Screening films with (10-10) faces for a target work function

To find which of 14 films with (10-10) faces came to a work function of 2.635 eV, within 0.100 eV, candidates were calculated singly in VASP 6.6.1 with r2SCAN.

The mean nearest-neighbour distance of each candidate, known from earlier calculations, was as follows.

| candidate | crystal structure | film | mean nearest-neighbour distance (Å) |
|---|---|---|---|
| CaCdPb(10-10) | P-62m | 13.3 Å | 3.0765 |
| TaCo2(10-10) | P6_3/mmc | 8.1 Å | 2.4145 |
| NiRuSi(10-10) | P-62m | 5.8 Å | 2.3822 |
| Sr(10-10) | hcp | 14.5 Å | 4.2228 |
| ZrTi2N3(10-10) | P-3m1 | 8.0 Å | 2.0304 |
| LaInPt(10-10) | P-62m | 6.6 Å | 2.8753 |
| YMgTl(10-10) | P-62m | 19.4 Å | 3.0104 |
| LiC6(10-10) | P6/mmm | 3.7 Å | 1.4639 |
| AlP(10-10) | NiAs type | 9.3 Å | 2.4794 |
| HfAl2(10-10) | P6_3/mmc | 9.0 Å | 2.7126 |
| PdIr5(10-10) | P-3m1 | 4.7 Å | 2.5798 |
| InAgO2(10-10) | R-3m | 4.7 Å | 2.0495 |
| Ta5NbN6(10-10) | P-62m | 13.5 Å | 2.0445 |
| Mg2Sc(10-10) | P6_3/mmc | 11.1 Å | 3.1612 |

For films with (10-10) faces, earlier results indicated that the work function was mostly smaller where the mean nearest-neighbour distance was larger. This rule guided the search. For the first candidate, Mg2Sc(10-10), the result was 3.517 eV. To bring the value down, Sr(10-10) was calculated next, its mean nearest-neighbour distance being 4.2228 Å and thus larger. The result was 2.552 eV. With this result the crystal sought was found, and no further candidates were calculated.